This search looks for a bulk modulus of 276.3 GPa, within 9.0 GPa, among 12 crystals that contain carbon. Each candidate is calculated in turn, using MACE-MPA-0 in MACE.

The following table gives the known volume per atom of the candidates. All values are from earlier calculations.

<table>
<tr><th>candidate</th><th>structure</th><th>volume per atom (Å³)</th></tr>
<tr><td>Ca3CO</td><td>Pm-3m</td><td>19.3</td></tr>
<tr><td>Zr4Al2CO</td><td>P312</td><td>16.8</td></tr>
<tr><td>Ta4GeSnC4</td><td>P3m1</td><td>15.6</td></tr>
<tr><td>Hf5CN4</td><td>R-3m</td><td>11.8</td></tr>
<tr><td>Nb3CN2</td><td>P-3m1</td><td>11.1</td></tr>
<tr><td>LaScCO</td><td>R3m</td><td>15.3</td></tr>
<tr><td>Zr2PC</td><td>P4/mmm</td><td>15.9</td></tr>
<tr><td>Y6ZnInC2</td><td>P4/mmm</td><td>23.4</td></tr>
<tr><td>CdSiTeC</td><td>P3m1</td><td>22.3</td></tr>
<tr><td>Zr4C3N</td><td>Pm-3m</td><td>12.9</td></tr>
<tr><td>Mg2Co3Ni3C2</td><td>P4mm</td><td>10.9</td></tr>
<tr><td>ZrSnC2</td><td>P3m1</td><td>16.2</td></tr>
</table>

Among crystals that contain carbon, a larger volume per atom mostly goes with a lower bulk modulus. Earlier results show this, and the search uses it. First we calculate ZrSnC2. The bulk modulus is 142.1 GPa. This falls short. The next candidate, Nb3CN2, has a smaller volume per atom of 11.1 Å³. Its result is 321.1 GPa. A straight line through the last two results puts the target at a volume per atom of about 12.4 Å³. Among those left, Zr4C3N comes nearest (12.9 Å³). It gives 269.3 GPa. This crystal is the match. The search took three runs.